A target minimum direct gap among crystals that contain boron

This section seeks, among 14 crystals that contain boron, one whose minimum direct gap is 1.80 eV within 0.08 eV. Each candidate is calculated in turn with PBEsol in SIESTA. Prior to the calculations reported here, each structure was relaxed with PBE.

Already known for all candidates, the mean atomic mass is collected in the table below.

| candidate | structure | mean atomic mass (u) |
|---|---|---|
| Al3B2As3P2 | R3m | 38.9 |
| Ga3In4BN8 | Pm | 49.5 |
| B2PN | R3m | 16.7 |
| Al2BAsN4 | Pm | 24.5 |
| Al2InBN4 | Pm | 29.5 |
| AlB5N6 | R3 | 13.8 |
| Al3BP4 | Cm | 27.0 |
| ScAl2BAs4 | P3m1 | 51.2 |
| GaInB2N4 | P3m1 | 32.8 |
| Al3BAs4 | Cm | 48.9 |
| ScAlBN3 | P3m1 | 20.8 |
| Sc3InBN5 | R3m | 33.1 |
| AgBS2 | I-42d | 45.7 |
| Al3In2B3N8 | Pm | 28.4 |

Within crystals that contain boron, earlier results show that the minimum direct gap is mostly smaller where the mean atomic mass is higher. This tendency guides the selection.

Starting with AlB5N6, the calculation gives 5.53 eV. To bring the value down, the next candidate is ScAl2BAs4, whose mean atomic mass is higher at 51.2 u. The result is 0.31 eV. The last two results, joined by a straight line, point to a mean atomic mass of about 40.5 u. With 38.9 u, Al3B2As3P2 comes closest of the remaining candidates. Its result is 0.76 eV. The result is too low, so the next candidate should have a lower mean atomic mass: Al3BP4, at 27.0 u, which gives 0.79 eV. Since the value is too low, a crystal with a lower mean atomic mass is chosen next. This is B2PN, with 16.7 u, and it gives 1.38 eV. After five runs, the search ends without a match. Going by the results so far and the rule that guided the search, the wanted crystal should have a mean atomic mass between 13.8 u and 16.7 u, yet none of the untried candidates falls in that range. The closest result was that of B2PN, with 1.38 eV.